### Finding the share of O replaced by N at which MgO (wurtzite) reaches a set distance to the site's neighbours

For MgO (wurtzite) I look for the share of O replaced by N that brings the distance to the site's neighbours to 2.0403 Å, give or take 0.0030 Å, using PET-OMat-S in UPET 0.3.1. My calculations are restricted to 0, 2.78, 4.17 and 6.25 %, so the answer has to come from those runs.

Starting point: 6.25 %, giving 2.0570 Å. The first run already sat at an end of the available settings and gave a value that is too high. Only one direction is left to try. I took 2.78 %, which gives 2.0252 Å. From a straight line through the last two runs the target should lie at about 4.4 %. At 4.17 %, the closest I can use, I get 2.0418 Å. That is inside the tolerance, and I need no further runs.

For reference, here are all the runs, in the order I ran them.

| share replaced (%) | mean distance to neighbours (Å) |
|---|---|
| 6.25 | 2.0570 |
| 2.78 | 2.0252 |
| 4.17 | 2.0418 |